### Screening crystals that contain arsenic by minimum direct gap

Here the target is a minimum direct gap of 0.24 eV, within 0.05 eV. There are 14 crystals that contain arsenic to choose from. We work through them one at a time with PBE+D3 in CP2K 2026.2. The geometries come from an earlier relaxation with PBEsol.

The mean atomic mass is already known for every candidate. It is listed below.

<table>
<tr><th>candidate</th><th>mean atomic mass (u)</th></tr>
<tr><td>Ga5As2P3 (I-4m2)</td><td>59.14</td></tr>
<tr><td>Al2SbAs (P3m1)</td><td>62.66</td></tr>
<tr><td>Si2As2O (Cmc2_1)</td><td>44.40</td></tr>
<tr><td>Al2AsP (R3m)</td><td>39.96</td></tr>
<tr><td>GaB3SbAs3 (R3m)</td><td>56.08</td></tr>
<tr><td>In5As2P3 (I-4m2)</td><td>81.69</td></tr>
<tr><td>Al2Ga2B3As7 (I-4m2)</td><td>53.59</td></tr>
<tr><td>Al5In2As7 (I-4m2)</td><td>63.50</td></tr>
<tr><td>AlGa4As5 (Imm2)</td><td>68.05</td></tr>
<tr><td>Al5As2P3 (Imm2)</td><td>37.77</td></tr>
<tr><td>GaIn5As2P4 (P1)</td><td>76.46</td></tr>
<tr><td>AlIn3AsP3 (Aem2)</td><td>67.41</td></tr>
<tr><td>K3Na3Cu6As4 (Cm)</td><td>54.20</td></tr>
<tr><td>Al5SbAs3P (R3m)</td><td>51.24</td></tr>
</table>

We use a rule from earlier results for crystals that contain arsenic. A higher mean atomic mass usually comes with a smaller minimum direct gap. This guides the choice.

Our first choice is Al2SbAs. The calculation gives 0.31 eV. A higher mean atomic mass should bring the value down. So we try Al5In2As7, at 63.50 u. The result is 1.11 eV. The result for Al5In2As7 moved away from the target, against the rule of thumb. So the mean atomic mass is not all that counts. We carry on. A higher mean atomic mass should bring the value down. So we try GaIn5As2P4, at 76.46 u. The result is 0.44 eV. The last two results, joined by a straight line, point to a mean atomic mass of roughly 80.33 u. Next: In5As2P3 (81.69 u), result 0.21 eV. The search ends here. This crystal is the one.